Tuning Ga4Sb2AsP (Cm) to a set in-plane stress through the biaxial strain in the (001) plane

Question: at which biaxial strain in the (001) plane does the in-plane stress of Ga4Sb2AsP (Cm) reach 0.49 GPa, within 0.10 GPa? Calculations with SevenNet-0 in SevenNet answer it. Runs are available only at -1.6, -0.8, +0.8 and +1.6 %.

The search starts at -1.6 %. The result is -1.14 GPa. So far the value is too low. The search moves to -0.8 % because more stretching needs more tensile stress. Result: -0.55 GPa. A straight line through the two latest runs meets the target at about +0.61 %. At +0.8 %, the nearest setting, the run gives 0.54 GPa. This meets the target. At +0.8 % the value is 0.54 GPa. The search took three runs.